# Searching films with (11-20) faces for a target electron affinity

The target is an electron affinity of 3.5 eV, within 0.1 eV. There are 9 films with (11-20) faces to choose from. Candidates are calculated one by one, using PBE in Quantum ESPRESSO 7.5. We start from known values. Earlier calculations give the band gap of all candidates, listed here.

| candidate | crystal structure | film | band gap (eV) |
|---|---|---|---|
| Al2PN(11-20) | R3m | 7.0 Å | 1.355 |
| CdSnSbP(11-20) | R3m | 4.4 Å | 0.928 |
| ZnBe3Te2S2(11-20) | R3m | 9.6 Å | 1.792 |
| CdSnTe3(11-20) | R3m | 8.7 Å | 0.750 |
| ZnHg4Se5(11-20) | R3m | 6.5 Å | 0.810 |
| HgCdTe2(11-20) | P3m1 | 4.7 Å | 1.837 |
| GaInAsN(11-20) | P3m1 | 5.6 Å | 0.227 |
| B3SbP2(11-20) | P3m1 | 6.8 Å | 0.270 |
| Al2Ga3P5(11-20) | R3m | 7.8 Å | 1.345 |

Among films with (11-20) faces, a larger band gap mostly goes with a smaller electron affinity. Earlier results show this. We use it to pick the next candidate.

1. The first calculation is for CdSnSbP(11-20). It gives an electron affinity of 4.2 eV.
2. The value is too high. The next crystal, HgCdTe2(11-20), has a larger band gap: 1.837 eV. It gives 3.5 eV.

This is the crystal we were looking for.